## Selecting from crystals of space group Cm that contain lead by Young's modulus

The target is a Young's modulus of 77 GPa within 1 GPa. Candidates are 9 crystals of space group Cm that contain lead, calculated successively with PET-OMAD-S in UPET 0.3.1. Each candidate's mean nearest-neighbour distance, taken from earlier calculations, is listed in the table.

| candidate | mean nearest-neighbour distance (Å) |
|---|---|
| Si3Ge6SnPb2 | 2.492 |
| Si2Ge3Pb | 2.445 |
| CdPb4Te2Se3 | 3.039 |
| Si4GeSn2PbC4 | 2.061 |
| SnPb4Te2Se3 | 3.076 |
| Cu2HgPbSeS3 | 2.357 |
| Si3Ge6Sn2Pb | 2.484 |
| Sn5Pb5Te4S6 | 2.882 |
| MgPb3Se2S2 | 2.789 |

Earlier results for crystals of space group Cm that contain lead show that a larger mean nearest-neighbour distance mostly goes with a lower Young's modulus, which guides the choice. We start with Si3Ge6Sn2Pb, whose Young's modulus comes out as 73 GPa. To raise the result, the next candidate has a smaller mean nearest-neighbour distance: Si2Ge3Pb at 2.445 Å, yielding 76 GPa. This crystal meets the target of 77 GPa, ending the search after two runs.